We determine the biaxial strain in its plane at which the film height of BiTeI (single layer) reaches 3.809 Å to within 0.005 Å, using PBE calculations performed with VASP. Runs could be performed exclusively at -0.75, 0, +0.75 and +1.5 %, and no intermediate settings were considered.

At 0 %, the first result is 3.774 Å.

The result falls short of the target. As the direction of the dependence is not yet known, a further run at +0.75 % is performed, yielding 3.741 Å.

A straight line through the last two runs reaches the target at approximately −0.80 %. The nearest available setting, −0.75 %, gives 3.806 Å.

The value thus meets the target of 3.809 Å within the stated tolerance, and the search ends here after three runs.